Among 10 crystals with the Heusler structure, we look for one with a maximum zone-centre phonon frequency without LO shift of 203.2 cm⁻¹, to within 9.0 cm⁻¹. Each candidate is calculated in turn, with PET-MAD-S 1.6 in UPET 0.3.1.

We start from the known mean atomic mass of each candidate:

```
candidate	mean atomic mass (u)
Li2MgHg	59.7
TaNbMo2	116.4
CuHgPt2	163.6
LiGaPd2	72.4
Li2CuAs	38.1
Li2AlTl	61.3
TaNb2W	137.7
Li2CuBi	71.6
RuWMo2	119.2
Cu2AgRh	84.5
```

We can use a trend from earlier results. For crystals with the Heusler structure, the maximum zone-centre phonon frequency without LO shift is mostly lower where the mean atomic mass is higher.

Starting with TaNb2W, we get 184.8 cm⁻¹. The value is too low. Going to a lower mean atomic mass, the next candidate is RuWMo2 at 119.2 u, giving 169.0 cm⁻¹. The result for RuWMo2 moved away from the target, against the rule of thumb, so the mean atomic mass is not all that counts. We carry on with the search. Since the result is below the target, we pick TaNbMo2, with a lower mean atomic mass of 116.4 u. Result: 203.9 cm⁻¹. Close enough to 203.2 cm⁻¹. This crystal is the one we were after.